Reaching a set electron affinity in SiGe (Ama2) by varying the thickness of a hydrogen-capped film with (010) faces

I looked for the thickness of a hydrogen-capped film with (010) faces at which the electron affinity of SiGe (Ama2) hits 3.888 eV (tolerance 0.020 eV), using PBEsol in Quantum ESPRESSO 7.5. Runs are only available at 5.5, 11.1, 16.6 and 22.2 Å.

A first run at 5.5 Å gives 3.365 eV.

16.6 Å comes next, because the first run sat at the limit of the settings and fell short, leaving only one side. It gives 3.882 eV.

That meets the target of 3.888 eV within the tolerance, so no further runs are needed.